## Shear modulus of crystals of four elements: screening for a target value

Task: among 9 crystals of four elements, find one with a shear modulus of 82 GPa ± 4 GPa. Candidates are calculated one by one with PBE in the unnamed code. For reference, the formation energy of each candidate, known from previous calculations, is tabulated here.

```json
[
  {"candidate": "GdPdRuSi2", "structure": "I-4m2", "formation energy (eV/atom)": -0.90},
  {"candidate": "GaIn2Sb2N", "structure": "P3m1", "formation energy (eV/atom)": 0.21},
  {"candidate": "YSc4InN6", "structure": "C2", "formation energy (eV/atom)": -1.45},
  {"candidate": "Al6CoNi3Ru2", "structure": "Cmmm", "formation energy (eV/atom)": -0.66},
  {"candidate": "Ba2TaAlO6", "structure": "Fm-3m", "formation energy (eV/atom)": -2.99},
  {"candidate": "La2FeCoSi2", "structure": "P-4m2", "formation energy (eV/atom)": -0.64},
  {"candidate": "KIn2AgSe4", "structure": "I-4", "formation energy (eV/atom)": -0.61},
  {"candidate": "YSc4AlN6", "structure": "C2", "formation energy (eV/atom)": -1.63},
  {"candidate": "Y2ScBN4", "structure": "I4/mmm", "formation energy (eV/atom)": -0.63}
]
```

The selection was guided by earlier results for crystals of four elements, according to which those with a higher formation energy mostly have a lower shear modulus. The search begins with La2FeCoSi2, which gives 40 GPa. To raise the value, YSc4InN6 is calculated (formation energy -1.45 eV/atom, lower): 125 GPa. By the linear estimate, the formation energy should be about -1.04 eV/atom. Nearest among the remaining crystals: GdPdRuSi2, -0.90 eV/atom, giving 84 GPa. With this result the search ends, since this crystal is the one being looked for.